The aim is to find, among 15 films with (11-20) faces, one with an electron affinity of 3.55 eV, within a tolerance of 0.06 eV. The calculations use r2SCAN in GPAW and are done one candidate at a time. The crystal structures were relaxed beforehand with a different method, PBE.

We already have the band gap of every candidate from earlier calculations. These values are:

| candidate | crystal structure | film | band gap (eV) |
|---|---|---|---|
| Li3P(11-20) | P6_3/mmc | 10.6 Å | 1.302 |
| In2B2SbP3(11-20) | – | 7 Å, Sb at the surface | 0.556 |
| ScH2Cl(11-20) | P6/mmm | 7.1 Å | 1.506 |
| AlP(11-20) | wurtzite | 11.7 Å | 2.202 |
| GaAlN2(11-20) | P3m1 | 9.5 Å | 2.740 |
| Li2ZnCdP2(11-20) | R3m | 8.4 Å | 1.449 |
| GaCuPCl(11-20) | R3m | 7.7 Å | 2.056 |
| AlGa2As2P(11-20) | P3m1 | 4.0 Å | 2.145 |
| Pb2SeS(11-20) | R-3m | 8.6 Å | 1.575 |
| LiGaS2(11-20) | R3m | 9.0 Å | 2.236 |
| B2PN(11-20) | R3m | 8.7 Å | 0.558 |
| GaAs(11-20) | wurtzite | 10.1 Å | 1.494 |
| GeTe(11-20) | R3m | 8.4 Å | 0.849 |
| CdSiAs2(11-20) | – | 8 Å, As at the surface | 0.518 |
| Si2Sn(11-20) | P-3m1 | 4.1 Å, H-capped | 2.225 |

Earlier results for films with (11-20) faces show that those with a larger band gap mostly have a smaller electron affinity. This guides the choice of the next candidate. We start with CdSiAs2(11-20). Its electron affinity is 4.57 eV. Since the result exceeds the target, the next choice is GaCuPCl(11-20), whose band gap of 2.056 eV is larger. It yields 3.56 eV. That matches the target of 3.55 eV, so this crystal is the one sought.